Calculations with LDA in VASP serve to find the biaxial strain in the (001) plane that brings the band gap of LaYSc2O6 (Cm) to 3.36 eV, to within 0.01 eV. Calculations are available only at -1, 0, +1 and +2 %, so the answer must be chosen from these settings.

The search begins at +1 % with a value of 3.26 eV. This is too low, and one run does not show which way to go, so a second run follows at -1 %. It gives 3.09 eV.

A straight line through the two latest results gives about +2.2 % for the target. The nearest available setting, +2 %, yields 3.36 eV. The target is reached at +2 %, where the value is 3.36 eV. In all, three runs were needed.